Calculations with PET-MAD-S 1.6 in UPET are used to find a suitable share of P replaced by As for GaP (zinc blende). The target is a density of 4.41 g/cm³. The tolerance is 0.06 g/cm³. The available settings are limited to 0, 25, 50, 75 and 100 %.

At 50 %, the first run gives 4.74 g/cm³. The result lies above the target. The direction of change is not yet known. The next run, at 0 %, gives 4.13 g/cm³.

A linear estimate from the last two runs puts the target near 23 %. The closest setting that can be used is 25 %. It gives 4.45 g/cm³. The target of 4.41 g/cm³ is reached within the tolerance. The search stops after three runs.